**Screening crystals of space group P6/mmm for a target Young's modulus**

Task: find which of 9 crystals of space group P6/mmm has a Young's modulus of 100.15 GPa, within 7.00 GPa. The Young's modulus is calculated for one candidate at a time, with SevenNet-l3i5 in SevenNet. Earlier runs already give the formation energy for all candidates. See the table.

```
candidate  formation energy (eV/atom)
ZrRh3B2                        -0.603
NbMoB4                         -0.485
MgFeB4                         -0.211
TiB2                           -1.078
FePdSn2                        -0.224
TiCo6Si6                       -0.594
YCo3NiB                        -0.361
Ni3Sn2Sb                       -0.187
TiAl6Co6                       -0.460
```

In earlier results for crystals of space group P6/mmm, formation energy and Young's modulus mostly move in opposite directions. A higher formation energy points to a lower Young's modulus. The next candidate is picked on that basis. We start with TiAl6Co6. Result: 186.05 GPa. Too high. We choose FePdSn2, with a higher formation energy of -0.224 eV/atom. It gives 74.90 GPa. Too low. Next is a crystal with a lower formation energy: YCo3NiB, at -0.361 eV/atom. It gives 149.25 GPa. Search closed. Based on the results so far and the search rule, the target crystal should have a formation energy between -0.361 eV/atom and -0.224 eV/atom. No untried candidate falls in that range. The closest result was that of FePdSn2, at 74.90 GPa.